Tuning the density of Au2S (Pn-3m) by pressure

At which pressure does the density of Au2S (Pn-3m) reach 10.05 g/cm³, within 0.02 g/cm³? Calculations with rMS-RPBEl in VASP answer this. Values are available at 0, 1, 2 and 4 GPa. Other settings have no entries.

At 2 GPa, the first run gives 9.81 g/cm³. Because pressure raises the density, a value that is too low calls for a move to 4 GPa. The run with 4 GPa gives 10.04 g/cm³. This matches the target of 10.05 g/cm³ within the tolerance. The search stops after two runs.